# Finding the share of C replaced by B at which Si3Ge2C (Cm) reaches a given lattice parameter c

Consider Si3Ge2C (Cm). Calculations with MACE-MPA-0 in MACE are used to find the share of C replaced by B at which its lattice parameter c equals 10.6949 Å, to within 0.0003 Å. We are restricted to the settings 0, 8.33, 16.67 and 25 %, and no other runs can be performed.

Our first run is made at 0 %, and it gives 10.6982 Å. The first run sat at the very edge of the available settings, and its value came out too high. That leaves only one direction in which to move, so the next run uses 8.33 %. The result is 10.6955 Å. Since the last step helped but fell short, we go on to 16.67 %, which gives 10.6938 Å. The settings 8.33 % and 16.67 % are neighbours among those available, and the target of 10.6949 Å lies between their results, yet neither result falls within the tolerance. The closer of the two is 8.33 %, with 10.6955 Å. A straight line drawn between the two results would reach the target at about 11.3 %.